# Finding the strain along [0001] under uniaxial stress at which Hf3N2 (R-3m) reaches a chosen uniaxial stress

To see at which strain along [0001] under uniaxial stress Hf3N2 (R-3m) attains a uniaxial stress of 2.72 GPa, within 0.60 GPa, we run a sequence of calculations with MACE-MPA-0 in MACE. We should keep in mind that runs can only be made at the following settings: -2, -1, +1 and +2 %.

We begin at +2 % and obtain 5.55 GPa. The value so far is too high. Since more stretching needs more tensile stress, the next setting should lie on the side this indicates, and so we take -1 %, which gives -2.95 GPa.

If we draw a straight line through the last two points, it meets the target near +1.0 %. We take +1 %, the closest setting we have, and obtain 2.84 GPa. With this the target of 2.72 GPa is reached within the tolerance, and the search ends after three runs.

The table below lists every run described above, in the order in which they were made.

| strain (%) | uniaxial stress (GPa) |
|---|---|
| 2 | 5.55 |
| -1 | -2.95 |
| 1 | 2.84 |